For Cu2SiS3 (Cmc2_1), the question is which biaxial strain in the (010) plane gives a density of 3.801 g/cm³ within 0.005 g/cm³. It is answered with PET-OMat-S calculations, run in UPET 0.3.1. The choice is limited to 0, +0.75, +1.5 and +2.25 %, since these are the only settings at which runs can be made.

A first run is made at 0 %. It gives 3.905 g/cm³. Here the value is too high, and stretching a crystal usually lowers its density. This points to +1.5 % as the next setting, which yields 3.837 g/cm³. The last two results, joined by a straight line, reach the target at about +2.29 %. A run at +2.25 %, the nearest setting, gives 3.801 g/cm³. Since this falls within the tolerance, the search is complete after three runs.